Calculations with r2SCAN in the unnamed code are used to find the biaxial strain in the (010) plane at which W2MoSi6 (C2/m) has an in-plane stress of 3.025 GPa, to within 0.500 GPa. Calculations are available for -1, -0.5, +0.5 and +1 % only.

The search is started at +1 %, which gives 5.291 GPa. It is known that more stretching needs more tensile stress. As the current value is too high, +0.5 % is run next and gives 2.720 GPa. The target of 3.025 GPa is met within the tolerance, and the search is stopped. Interpolation between the runs places exactly 3.025 GPa at about +0.559 %.